# Screening crystals of space group P4/mmm that contain oxygen for a given bulk modulus

This entry searches 14 crystals of space group P4/mmm that contain oxygen for one with a bulk modulus of 82.65 GPa, within 5.00 GPa. Candidates are calculated one by one with MACE-MPA-0 in MACE. Known mean nearest-neighbour distance, taken from earlier calculations, per candidate:

```
candidate,mean nearest-neighbour distance (Å)
KRu2BiO6,2.135
LaLuAl2O6,2.010
CsKNb2O6,2.227
SrPbO2,2.596
Ba2TaIrO6,2.188
BaSrTa2O6,2.208
HfNbO4,2.189
WMoO6,1.927
BaCaHf2O6,2.246
Sr2ZrNbO6,2.225
EuZrSO2,2.359
Ba2FeSnO6,2.195
Sr3Ti2NbO9,2.138
KHf2BiO6,2.222
```

For crystals of space group P4/mmm that contain oxygen, earlier results indicate that the bulk modulus is mostly lower where the mean nearest-neighbour distance is larger. The search uses this to decide which candidate to try. The search starts with BaSrTa2O6. The result is 171.17 GPa. Above the target. A larger mean nearest-neighbour distance is needed, so SrPbO2 comes next, with 2.596 Å. Its result is 84.63 GPa. This crystal meets the target. Done.